**Finding the pressure that gives NaBr (rock salt) a chosen minimum direct gap**

At which pressure does the minimum direct gap of NaBr (rock salt) reach 4.26 eV, to within 0.01 eV? Calculations with PBEsol in VASP 6.6.1 are used to find out. Calculations can be run only at the following settings: 0, 0.5, 1, 1.5 and 2 GPa.

At 0 GPa, the starting point, the result is 4.08 eV. With the first run already at an end of the range and its value too low, there was just one direction left to go. Moving that way to 0.5 GPa gave 4.14 eV. A straight line through the last two runs reaches the target at about 1.50 GPa. The nearest available setting is 1.5 GPa, which gives 4.26 eV. That meets the target: at 1.5 GPa the result is 4.26 eV, found after three runs.